The question is which of 12 crystals of space group P6_3/mmc has a formation energy of -2.590 eV/atom, within 0.100 eV/atom. The formation energy is calculated for one candidate at a time with PBE+U in VASP. The mean atomic mass is already known for each candidate and is listed in the following table.

<table>
<tr><th>candidate</th><th>mean atomic mass (u)</th></tr>
<tr><td>CsRb2Mn3F9</td><td>42.64</td></tr>
<tr><td>Gd3Al3SiB2</td><td>66.93</td></tr>
<tr><td>Gd3Mg2Tl2</td><td>132.73</td></tr>
<tr><td>CsNiF3</td><td>49.72</td></tr>
<tr><td>Zn2CrInO5</td><td>41.95</td></tr>
<tr><td>Ba3MnRe2O9</td><td>65.56</td></tr>
<tr><td>Sr3Mn2RuO9</td><td>41.19</td></tr>
<tr><td>LuZn4FeO7</td><td>46.49</td></tr>
<tr><td>CsMnF3</td><td>48.97</td></tr>
<tr><td>GdHfMn4</td><td>92.58</td></tr>
<tr><td>Gd2DyNi7C2</td><td>75.99</td></tr>
<tr><td>Zn2GaFeO5</td><td>37.37</td></tr>
</table>

Among crystals of space group P6_3/mmc, earlier results indicate that a higher mean atomic mass mostly goes with a higher formation energy. The search uses this as a guide.

The search starts with CsRb2Mn3F9, for which the calculation gives -3.012 eV/atom.

Since the value falls short of the target, the next candidate should have a higher mean atomic mass. The calculation for CsMnF3, whose mean atomic mass is 48.97 u, gives -3.011 eV/atom.

As the value is too low, a candidate with a higher mean atomic mass is selected, namely Ba3MnRe2O9, with 65.56 u. Its result is -2.592 eV/atom.

With this result inside the tolerance, the search identifies this crystal as the one sought.